The volume per atom of La3NbO7 (Cmcm) should come to 14.26 Å³, within 0.03 Å³. The biaxial strain in the (001) plane that achieves this is sought with r2SCAN in VASP. The available settings are -3.6, -2.4, -1.2 and 0 %, and nothing in between can be run.

A first calculation at 0 % returns 14.94 Å³.

So far the result is too high, and stretching a crystal usually gives it more volume. That points to -1.2 %, which gives 14.70 Å³.

From the last two runs, a linear estimate gives roughly -3.4 %. -3.6 % is the nearest setting on offer, and it yields 14.26 Å³.

This lies within the tolerance. Done in three runs.